The aim is to find the biaxial strain in the (10-10) plane at which the mean nearest-neighbour distance of NbN (WC type) comes to 2.1987 Å, within 0.0020 Å. Calculations with PBEsol in VASP are used for this. The runs are restricted to the settings -2.4, -1.2, 0, +1.2 and +2.4 %. Intermediate values cannot be computed.

The search begins at 0 %, with a result of 2.2152 Å. As stretching a crystal usually moves its atoms apart, and the present result is too high, the setting −1.2 % lies on the appropriate side. Its run gives 2.1975 Å.

Since this is within the tolerance, the search is closed, having taken two runs in total. An interpolation between the runs places the exact target of 2.1987 Å at about −1.12 %.